# Mean nearest-neighbour distance of TaFePb2O6 (P4/mmm) as a function of biaxial strain in the (100) plane, and where it meets the target

At what biaxial strain in the (100) plane does the mean nearest-neighbour distance of TaFePb2O6 (P4/mmm) come to 2.132 Å, within 0.001 Å? The runs below, done with MACE-MPA-0 in MACE 0.3.16, answer this. Keep in mind that we can run it at -2, -1, 0, +1 and +2 %, and at no other setting.

At 0 %, the first calculation gave 2.144 Å. Up to now the value is too high. It is known that stretching a crystal usually moves its atoms apart. Following that, the search moves on to -1 %, where the result is 2.132 Å. With 2.132 Å at -1 %, the target is met. In all, this took two runs.